So we have 9 crystals of space group Imm2 that contain tin to pick from. Target maximum zone-centre phonon frequency without LO shift: 426.89 cm⁻¹, tolerance 6.00 cm⁻¹. Calculations are PBEsol in GPAW, one crystal at a time.

We already know the mean nearest-neighbour distance of each candidate from earlier calculations. Here they are.

```
candidate	mean nearest-neighbour distance (Å)
Si2GeSnC2	2.0441
Si5Sn	2.3852
Si3GeSn2	2.4976
Si2Sn	2.4335
SnPb2TeSe2	3.0217
Si2Ge3Sn	2.4353
Si4GeSn	2.4237
Li2SnTe3	2.7112
SiGe4Sn	2.4800
```

For crystals of space group Imm2 that contain tin, a larger mean nearest-neighbour distance mostly goes with a lower maximum zone-centre phonon frequency without LO shift. That is what earlier results show. So it guides our choice.

First candidate: Li2SnTe3. Result: 348.17 cm⁻¹. The value is too low, so we move to a smaller mean nearest-neighbour distance. We take Si3GeSn2 (2.4976 Å) and get 428.03 cm⁻¹. That matches 426.89 cm⁻¹. This is the one. It took two runs.